Target minimum direct gap within crystals of space group I4/mmm

Calculations with HSE06 in the unnamed code, one candidate at a time, look for a minimum direct gap of 3.03 eV within 0.10 eV among 13 crystals of space group I4/mmm.

Each candidate's formation energy is already known from earlier calculations:

| candidate | formation energy (eV/atom) |
|---|---|
| Ti2N2O | -2.1107 |
| Ba3Lu2O6 | -3.0727 |
| Zr2N2O | -2.2653 |
| Sb2SeO2 | -0.7626 |
| Sr2SiO4 | -2.8845 |
| Sr3Al2O6 | -2.9793 |
| Hf2N2O | -2.3049 |
| Sr2ZnCu2S2O2 | -1.5850 |
| Ba2HfSe2S2 | -2.1128 |
| SiPb2O4 | -1.6187 |
| Cd2SiO4 | -1.6431 |
| Bi2SeO2 | -0.9014 |
| Ba2HfSe4 | -1.9587 |

Earlier results for crystals of space group I4/mmm show that a higher formation energy mostly goes with a smaller minimum direct gap. This guides the choice of candidates. For Cd2SiO4, the first candidate, minimum direct gap is 3.71 eV. Above the target, so a higher formation energy is tried next. Sr2ZnCu2S2O2, at -1.5850 eV/atom, gives 2.37 eV. Below the target, so a lower formation energy is tried next. SiPb2O4, at -1.6187 eV/atom, gives 2.95 eV. Match found after three runs: this crystal meets 3.03 eV within tolerance.